At what pressure does the band gap of Pb6Se5S (C2/m) come to 0.525 eV, within 0.010 eV? Calculations with HSE06@PBE in GPAW answer this. Structural relaxation preceded the calculations and was done with PBE. Results are available solely for 0, 1, 2 and 4 GPa.

The first run, at 1 GPa, gives 0.729 eV. The result exceeds the target, and a single run fixes no direction, so a trial at 4 GPa is made, giving 0.530 eV. This meets the target within the tolerance and concludes the search.